The volume per atom of HgTe (wurtzite) should come to 33.94 Å³, within 0.05 Å³. The question is which biaxial strain in the (11-20) plane achieves this, and Stillinger-Weber calculations in LAMMPS settle it. The calculations could be run only at -1.5, -0.75, 0, +0.75 and +1.5 %.

A first run at 0 % returns 33.70 Å³. So far the value is too low. Physics tells us that stretching a crystal usually gives it more volume. That points the search toward +0.75 %. The run there gives 33.95 Å³. That is within the tolerance, so the search ends here.